# Step by step: screening crystals of four elements for their longitudinal speed of sound

Which of 10 crystals of four elements has a longitudinal speed of sound of 5.561 km/s, within 0.080 km/s? We calculate the longitudinal speed of sound with PBEsol in VASP, one candidate at a time.

The following table collects the volume per atom of each candidate from earlier calculations.

\begin{tabular}{lrr}
\hline
candidate & structure & volume per atom (Å³) \\
\hline
Ba2ZnWO6 & Fm-3m & 13.237 \\
HfNbNO3 & P2\_1 & 10.989 \\
Na2Mg2SbP & P4mm & 24.042 \\
ZnIn2Se3S & Cm & 25.787 \\
Mg2Zn3SeS4 & R3m & 21.160 \\
PdPt3Te7Se & P1 & 23.184 \\
Ba2NiWO6 & Fm-3m & 12.847 \\
GeSnTeSe & R3m & 26.372 \\
MgCd3SeS3 & R3m & 25.032 \\
BaHf2PbO6 & Pmm2 & 14.203 \\
\hline
\end{tabular}

A useful pattern from earlier results: among crystals of four elements, a larger volume per atom mostly comes with a lower longitudinal speed of sound. We will use this as a guide.

The first candidate is Mg2Zn3SeS4, and its longitudinal speed of sound comes out as 5.287 km/s. Too low. The next candidate should have a smaller volume per atom, so we take BaHf2PbO6, at 14.203 Å³, and get 5.426 km/s. The result is below the target. Following the rule of thumb, we move to a smaller volume per atom and choose Ba2ZnWO6 (13.237 Å³), which gives 5.401 km/s. With Ba2ZnWO6, the search moved away from the target despite the rule of thumb. The volume per atom does not decide everything, and we continue. Since the value falls short, we look for a smaller volume per atom. Ba2NiWO6 has 12.847 Å³, and its result is 5.589 km/s. This is within the tolerance of the target, so this crystal is the one we were looking for.